The aim is to find, among 13 lead-doped crystals, one with a substitution energy of 1.48 eV, within 0.20 eV. Candidates are calculated one at a time with MACE-MPA-0 in MACE.

Each candidate's distance to the site's neighbours, known from earlier calculations, is given in the following table.

```
candidate,crystal structure,defect,mean distance to neighbours (Å)
ScTaMo4,F-43m,"Pb-doped, cell of 24 atoms",3.18
Zr2Rh2BiSb,R3m,"Pb-doped, cell of 24 atoms",2.79
Sc6In2O,Fm-3m,"Pb-doped, cell of 36 atoms",3.21
HfTi2CN2,I4/mmm,"Pb-doped, cell of 30 atoms",2.38
YAl2,cubic Laves,"Pb-doped, cell of 24 atoms",2.94
Al3InC3,P-6m2,"Pb-doped, cell of 28 atoms",2.14
AlGaInAs3,Pm,"Pb-doped, cell of 24 atoms",2.75
GaCd2CuSe4,I-42m,"Pb-doped, cell of 32 atoms",2.85
In2SbP,R3m,"Pb-doped, cell of 28 atoms",2.93
TaNbC2,P-6m2,"Pb-doped, cell of 36 atoms",2.30
ScGaIn2O6,R3,"Pb-doped, cell of 40 atoms",2.23
Al4RuMo,Cmmm,"Pb-doped, cell of 36 atoms",2.93
MoN,P6_3/mmc,"Pb-doped, cell of 32 atoms",2.41
```

For lead-doped crystals, earlier results indicate that the substitution energy is mostly lower where the distance to the site's neighbours is larger, which informs the choice of candidate. First, Pb-doped Zr2Rh2BiSb is calculated, giving 0.50 eV. Too low. Next comes Pb-doped AlGaInAs3, whose distance to the site's neighbours is smaller at 2.75 Å, and it gives 1.49 eV. The search is complete, since this crystal's result is within the tolerance.